Which pressure gives SrTi2PbO6 (P4/mmm) the wanted minimum direct gap

This search looks for the pressure at which the minimum direct gap of SrTi2PbO6 (P4/mmm) comes to 1.62 eV, within 0.01 eV, using revTPSS in VASP 6.6.1. The search is limited to the settings 0, 5, 10 and 20 GPa.

The search begins at 0 GPa, with a result of 1.66 eV. The first run uses a setting at the end of the available range and gives a value that is too high. Only settings on one side remain, so the next run uses 5 GPa, which gives 1.62 eV. That is within the tolerance, which ends the search after two runs.